# Matching a target Debye temperature across crystals that contain phosphorus

We search 8 crystals that contain phosphorus for a Debye temperature of 405.23 K within 20.00 K, calculating each candidate separately with GFN1-xTB in tblite.

Each candidate comes with a known mean atomic mass, listed below.

| candidate | structure | mean atomic mass (u) |
|---|---|---|
| Al3Ga2InAs3P3 | Cm | 54.4 |
| InB3P4 | I-42m | 33.9 |
| B2PN | P3m1 | 16.7 |
| AlIn3P4 | P-4m2 | 61.9 |
| Al3As2P | Imm2 | 43.6 |
| Ga6SbAsP4 | Cm | 61.6 |
| Al2In3P5 | I-4m2 | 55.3 |
| AlB5P6 | Cm | 22.2 |

Among crystals that contain phosphorus, a higher mean atomic mass mostly goes with a lower Debye temperature, according to earlier results. The search uses this to pick candidates.

The first candidate is Al3Ga2InAs3P3, with a Debye temperature of 314.70 K. Too low, so we choose Al3As2P, whose mean atomic mass is lower at 43.6 u. Its result is 367.53 K. A linear estimate through the last two results gives a mean atomic mass of about 35.9 u for the target. InB3P4, at 33.9 u, comes closest among those left and yields 549.87 K. After three runs, the search stops with no crystal found. The results and the search rule place the mean atomic mass of the wanted crystal between 33.9 u and 43.6 u. No untried candidate lies in this interval. The nearest value comes from Al3As2P, with 367.53 K.